At which biaxial strain in the (0001) plane does the band gap of Ga2In2Se3S (P3m1) reach 1.60 eV, within 0.03 eV? We answer this with HSE06 calculations in VASP 6.6.1. We did not relax the structures again. They had been relaxed with PBE+D3(BJ) before. The available settings are -3, -2, -1 and 0 %. Runs at any other setting are not possible.

The first run, at 0 %, gives 1.39 eV. The first run already sat at an end of the range and came out too low. So the search can only move in one direction. We try −2 % next. It gives 1.79 eV. We draw a straight line through the last two results. It meets the target near −1.1 %. We run at −1 %, the closest setting, and get 1.58 eV. It is within the tolerance. So three runs were enough to reach the target.